The task is to find, among 9 crystals of three elements, a crystal with a bulk modulus of 60.68 GPa within 6.00 GPa. We calculate one candidate after another with GFN1-xTB, using tblite. Each candidate's volume per atom is known from earlier calculations. The values are as follows.

\begin{tabular}{lrr}
\hline
candidate & structure & volume per atom (Å³) \\
\hline
Al4AsP3 & Pm-3m & 17.0 \\
In3BP4 & P-43m & 22.4 \\
B4P3N & Pm-3m & 9.5 \\
Al4GaAs5 & R3m & 22.1 \\
AlInP2 & I-42d & 23.7 \\
AlGa3O6 & R3 & 10.3 \\
B3P2N & P3m1 & 10.0 \\
Al4GaAs5 & Cm & 22.1 \\
HfTi7N8 & P2/m & 9.2 \\
\hline
\end{tabular}

Earlier results show a trend for crystals of three elements. When their volume per atom is larger, their bulk modulus is mostly lower, so I let this guide the choice.

We start with AlGa3O6, whose bulk modulus comes out at 138.10 GPa. This is above the target, so we pick a crystal with a larger volume per atom next: Al4AsP3, with a volume per atom of 17.0 Å³. It gives 89.62 GPa. Since the last value is too high, the next candidate is Al4GaAs5 (R3m), with a larger volume per atom of 22.1 Å³. We obtain 64.30 GPa. The result falls within the tolerance, so this is the crystal the search is after.